The target is a minimum direct gap of 4.659 eV for ZrHfO4 (P-4m2), within 0.010 eV. The setting to vary is the strain along [110] under uniaxial stress. Each run uses MS2 in GPAW. All structures had been relaxed with PBEsol first. That is a different method from the one used here. Runs are possible only at 0, +1, +2 and +3 %.

The calculation at 0 % comes first. It gives 4.735 eV. Run one used an end setting and came out too high. That leaves settings on one side only. Next is +2 %, which gives 4.553 eV.

A straight line through the last two runs reaches the target at about +0.8 %. The nearest available setting is +1 %. It gives 4.654 eV. This is within the tolerance of the target value. We stop here after three runs.